At which strain along [0001] under uniaxial stress does the volume per atom of WMo2 (CdI2 type) reach 15.510 Å³, within 0.020 Å³? Calculations with PBEsol in CP2K are used to find out. Runs can be done only at -1.5, 0, +1.5 and +3 %, and at no other settings.

First up is 0 %, giving 15.461 Å³. The value so far is too low. Since stretching a crystal usually gives it more volume, the next run uses +1.5 %, which gives 15.547 Å³. None of the available settings works. Results for 0 % and +1.5 % lie on either side of 15.510 Å³, and there is no setting in between. Of the two, +1.5 % is closer at 15.547 Å³, and a straight-line estimate reaches 15.510 Å³ at about +0.9 %.